At which biaxial strain in the (110) plane does the mean nearest-neighbour distance of TiRh (P4/mmm) come to 2.613 Å, within 0.004 Å? We answer this with PET-OMAD-S calculations in UPET. We can run the calculation at -3, -2, -1 and 0 %, and at no other setting.

We start at 0 %. The result is 2.667 Å.

The value so far is too high. We know that stretching a crystal usually moves its atoms apart. The next setting is therefore -2 %. It gives 2.614 Å.

Target reached: at -2 %, the value is 2.614 Å. The search needed two runs.